Calculations with PET-OMat-S, carried out in UPET for one candidate after another, are used to find which of 8 crystals of space group C2/m that contain manganese has a density of 8.3 g/cm³ within 0.2 g/cm³.

As a guide, the known mean atomic mass of each candidate is collected in the table that follows.

| candidate | mean atomic mass (u) |
|---|---|
| MnIr | 124 |
| Mn2FeCo5 | 58 |
| MnRu3O8 | 41 |
| Ca2Ti2MnO8 | 28 |
| MnCrB8 | 19 |
| Ti3NbMn4 | 57 |
| MnSnAs2O8 | 38 |
| Ti3TaMn4 | 68 |

Earlier results for crystals of space group C2/m that contain manganese show that those with a higher mean atomic mass mostly have a higher density. This trend guides the choice of candidates.

1. The search starts with Ca2Ti2MnO8. Its density is 3.7 g/cm³.
2. The result lies below the target. The next candidate therefore has a higher mean atomic mass, namely Ti3TaMn4 at 68 u, and gives 8.3 g/cm³.

This crystal is the one sought, and the search ends after two runs.